The task is to identify which of 10 crystals that contain arsenic reaches an effective electron mass of 0.68 mₑ within 0.02 mₑ. Calculations with optB88-vdW in CP2K treat one candidate at a time. The table below lists the minimum direct gap of every candidate, taken from earlier calculations.

```
candidate     structure  minimum direct gap (eV)
AlIn2AsP2            Cm                    0.584
Ca2AsBr           P-6m2                    1.166
AlB3As2N2          Pmm2                    1.082
SrPbAsI             R3m                    1.489
SrCa2As2          P-3m1                    1.778
Al3InAs2P2         P3m1                    0.865
AsCl5            P2_1/c                    1.063
AlInAsCl            R3m                    1.510
Al2SbAs             R3m                    0.449
BAs         zinc blende                    3.372
```

Earlier results for crystals that contain arsenic show that those with a larger minimum direct gap mostly have a larger effective electron mass. This guides the choice of candidates.

The first candidate is AlIn2AsP2, with an effective electron mass of 0.06 mₑ. The result lies below the target. The search therefore moves to SrCa2As2, whose minimum direct gap is larger at 1.778 eV, and obtains 0.68 mₑ. With this result the search for a crystal matching 0.68 mₑ is complete.